### Tuning the density of HfMo3N4 (P-3m1) by biaxial strain in the (0001) plane

Target: a density of 10.439 g/cm³ for HfMo3N4 (P-3m1), within 0.040 g/cm³. Variable: biaxial strain in the (0001) plane. Method: r2SCAN in the unnamed code. The set of possible settings is fixed. It consists of -4.5, -3, -1.5 and 0 %.

Start at -4.5 %. Result: 11.129 g/cm³.

Because stretching a crystal usually lowers its density and the current value is too high, the next setting to try is -3 %. This yields 10.881 g/cm³.

By a linear estimate the target lies near -0.3 %. The nearest setting available is 0 %. Result: 10.418 g/cm³.

The value 10.418 g/cm³ at 0 % is within tolerance. The search ends after three runs.